Calculations with PBE in GPAW were made one candidate at a time to find which of 12 crystals of space group Pmm2 had a minimum direct gap of 3.778 eV, with a tolerance of 0.100 eV.

Earlier calculations had already given the formation energy for every candidate. These values are collected below.

```
candidate,formation energy (eV/atom)
SrTi2PbO6,-2.707
CsLuTeSe,-1.259
NaLaZr2O6,-3.168
Zr2HfTiO8,-3.251
CsLaTeSe,-1.391
ZrHf3S8,-1.325
ZrHf3Se8,-1.038
HfTiPb2Se6,-0.773
ZrHf3O8,-3.414
Hf2PdPtSiGe,-0.841
HfSnPb2S6,-0.670
CaZr2SnO6,-2.839
```

In choosing among the candidates, use was made of earlier results for crystals of space group Pmm2: those with a higher formation energy had mostly shown a smaller minimum direct gap.

A first calculation, for ZrHf3S8, gave a minimum direct gap of 0.837 eV.

Since the result was too low, the search moved to ZrHf3O8, a crystal with a lower formation energy of −3.414 eV/atom. Its value was 4.496 eV.

A straight line through the last two results put the target at a formation energy of about −3.004 eV/atom. Of the candidates left, NaLaZr2O6 came nearest, at −3.168 eV/atom, and it gave 3.770 eV.

This result met the target of 3.778 eV within the tolerance, so the crystal sought had been identified after three runs.